Goal: a longitudinal speed of sound of 3.059 km/s, to within 0.100 km/s. The candidates are 14 crystals that contain thorium. PBEsol calculations in the unnamed plane-wave code are run for one at a time. We start from earlier calculations. They give the following mean nearest-neighbour distance for the candidates.

```
candidate    structure  mean nearest-neighbour distance (Å)
Th2AsPTe2        P-4m2                                 3.05
ThZr2O6          P-31m                                 2.12
ThAlRh           P-62m                                 2.78
ThRu2      cubic Laves                                 2.83
ThCs2F6          P-62m                                 2.47
ThIr2      cubic Laves                                 2.85
ThGeTe          I4/mmm                                 3.06
Th8Cd3Cu          P422                                 3.04
Th3YN4           Pm-3m                                 2.54
ThMoB4            Cmmm                                 2.05
ThPd              Pnma                                 2.95
ThRh              Cmcm                                 2.85
Th3Sc       Cu3Au type                                 3.45
Th3Pb2          P4/mbm                                 3.19
```

For crystals that contain thorium, earlier results help. When the mean nearest-neighbour distance is larger, the longitudinal speed of sound is mostly lower. The choice follows this trend. Candidate one is ThGeTe. Its calculated longitudinal speed of sound is 4.040 km/s. Above target, so the search turns to a larger mean nearest-neighbour distance. Th3Sc has 3.45 Å and gives 3.115 km/s. The result matches 3.059 km/s within the tolerance. The search among the crystals stops here.